### Which thickness of a film with (11-20) faces gives the wanted ionisation energy for GaInP2 (P3m1)

This search looks for the thickness of a film with (11-20) faces that gives GaInP2 (P3m1) an ionisation energy of 5.9 eV. The tolerance is 0.1 eV. Each run uses r2SCAN in the unnamed code. The search is limited to 4, 6, 8 and 10 Å. Runs cannot be made at any other setting.

First run: at 8 Å, the value is 5.6 eV. The result lies below the target. A second setting is needed to see the trend. At 10 Å, the value is 5.5 eV. The last step widened the gap. Reversing to 6 Å gives 5.7 eV. The value moved toward the target but stopped short. So the next run goes further, to 4 Å. The result is 5.9 eV. The run at 4 Å gives 5.9 eV. That meets the target of 5.9 eV. The search took four runs.